For Li2TaNbO6 (R-3), we search for the strain along [11-20] under uniaxial stress that brings the density to 5.97 g/cm³. A result within 0.01 g/cm³ counts as a match. The method is PBE, and the program is VASP. Only the following settings are possible for the runs: -3, -1.5, 0, +1.5 and +3 %.

At 0 %, the first run gives 5.87 g/cm³. It is known that stretching a crystal usually lowers its density. The current value is too low, so the next setting was −1.5 %. This run gave 5.92 g/cm³. A linear estimate from the last two runs gives about −3.0 %. The closest setting we have is −3 %. The run there gives 5.97 g/cm³. This is within the tolerance of the target, so the search ends.